# Screening crystals of four elements for a given Young's modulus

Which of 12 crystals of four elements has a Young's modulus of 192.2 GPa, within 10.0 GPa? To answer this, the Young's modulus is computed with PET-OMat-S, using UPET 0.3.1, for one candidate at a time. From earlier calculations, the volume per atom is known for every candidate. The values are shown below.

```
candidate    structure  volume per atom (Å³)
MgGePb2N4         Aem2                  15.7
Hf2NbMoC4          R3m                  11.7
ZrNbSiB            R3m                  15.7
TiCoCuRu          P4mm                  13.0
LiMgPdSn        P4_222                  17.6
Ca6SiGeN2        Fm-3m                  22.3
In4SbP2N          Pmm2                  25.3
EuGa2Se2S2          Pm                  25.4
HfCrWN3           P3m1                  10.2
NbVIr2O8          Cmm2                  11.2
Al2GaBN4          Aem2                   9.6
Ti4TaNb2Al9       Pmmm                  16.4
```

Earlier results for crystals of four elements indicate that the volume per atom and the Young's modulus mostly move in opposite directions. Candidates with a larger volume per atom are therefore expected to have a lower Young's modulus.

The calculation for Ti4TaNb2Al9, the first candidate, gives 135.1 GPa.

The result lies below the target, so the search turns to TiCoCuRu, whose volume per atom of 13.0 Å³ is smaller. Its calculated value is 189.7 GPa.

Since this result is within the tolerance of the target value, the search among the candidates is complete.